### Screening crystals that contain nitrogen for a target refractive index

Target: a refractive index of 2.692, within 0.030, among 9 crystals that contain nitrogen. Each candidate is calculated in turn with PBEsol in VASP. From earlier calculations, the candidates have the following band gaps.

| candidate | band gap (eV) |
|---|---|
| CaCN2 (R-3m) | 3.5 |
| Li3BN2 (I4_1/amd) | 3.2 |
| Al2BN3 (Cmc2_1) | 4.5 |
| Sr2BN2Cl (R-3m) | 2.4 |
| ScAl2BN4 (P-42m) | 2.2 |
| LuSc3N4 (P-43m) | 2.2 |
| BaSrH3NO6 (P-6) | 2.7 |
| KLaBrN (R3m) | 2.0 |
| Zn3Si2GeN6 (C2/m) | 1.5 |

Earlier results for crystals that contain nitrogen show that those with a larger band gap mostly have a lower refractive index, which guides the choice. The search begins with KLaBrN, at 2.218. The result is too low. Next is Zn3Si2GeN6, whose band gap is smaller (1.5 eV), giving 2.703. This crystal satisfies the target within tolerance and is the one sought.